Target: a maximum zone-centre phonon frequency without LO shift of 898 cm⁻¹ within 30 cm⁻¹, among 14 crystals that contain caesium. Each candidate was calculated individually with PBE using VASP 6.6.1.

For each candidate, the volume per atom is available from earlier calculations and is given in the following table.

```
candidate     structure  volume per atom (Å³)
Cs2InCuBr6       I4/mmm                 35.05
Cs2CuAsBr6        Fm-3m                 31.71
CsLiMoO4          F-43m                 22.09
Cs2PdCl6          Fm-3m                 32.59
CsO                Immm                 27.63
CsHf2P2          I4/mmm                 30.10
CsGeI2Cl           Pmmm                 39.19
CsK3Cl4            R-3m                 35.18
Cs2PtCl6          Fm-3m                 32.85
Cs4SnO4            C2/c                 27.54
Cs2Sn2Br3Cl3      P-4m2                 38.30
CsTlI2            P-3m1                 52.49
Cs2AgSbCl6        Fm-3m                 31.79
CsReO4         I4_1/amd                 23.23
```

For crystals that contain caesium, earlier results indicate that the maximum zone-centre phonon frequency without LO shift tends to be lower when the volume per atom is larger. This was used to select the next candidate.

The search starts with CsK3Cl4, which gives 179 cm⁻¹. Too low. Moving to a smaller volume per atom, the next candidate is CsLiMoO4 (22.09 Å³), which yields 919 cm⁻¹. The result matches the target of 898 cm⁻¹ within the tolerance, so this is the crystal sought.